# Worked solution: a target volume per atom among crystals of space group P4/mmm that contain lead

I want to find, among 15 crystals of space group P4/mmm that contain lead, one with a volume per atom of 28.33 Å³ within 0.70 Å³. Each candidate is calculated separately with SevenNet-l3i5 in SevenNet 0.13.0. For every candidate the mean atomic mass is known beforehand:

```
candidate,mean atomic mass (u)
BaSn2PbSe6,105.6
CaSn2PbO6,58.1
SrTi2PbO6,48.7
TaFePb2O6,74.7
CaSn2Pb,121.2
Ba2SnPbSe6,107.4
CaZr2PbO6,52.6
HfNbPb2O6,78.2
Ti2GePbO6,47.2
SiGePb4,154.9
ZrHf2Pb3O9,80.9
GePbSeS,97.7
Ca2SnPbO6,50.2
NaLaPb2O6,67.2
TiPb3O6,76.5
```

Earlier results for crystals of space group P4/mmm that contain lead show that those with a higher mean atomic mass mostly have a larger volume per atom. I use this to choose the next candidate.

My first choice is CaSn2PbO6, which gives 13.75 Å³. Since that falls short, I pick CaSn2Pb, with the higher mean atomic mass of 121.2 u. Its result is 28.50 Å³. This crystal meets the requirement, and the search ends.